**Search over the share of Si replaced by Ge for a target density of Si (diamond)**

The aim of this part was to find the share of Si replaced by Ge at which the density of Si (diamond) reached 2.308 g/cm³, within 0.100 g/cm³. To answer this, calculations were run with PBE in GPAW 26.7.0. The only settings at which runs could be carried out were 0, 12.5, 50, 75 and 100 %.

At 50 %, the first calculation gave 3.783 g/cm³. The value was above the target. Since one run could not show the direction, a second run was made at 12.5 %, which gave 2.675 g/cm³. From a straight line through the two most recent runs, the target lay at about 0 %. The next run was made at 0 %, the nearest available setting, and gave 2.273 g/cm³. This was within the tolerance of the target, so the search ended.

The table below gives every run that was made, in the order in which it was done.

| share replaced (%) | density (g/cm³) |
|---|---|
| 50 | 3.783 |
| 12.5 | 2.675 |
| 0 | 2.273 |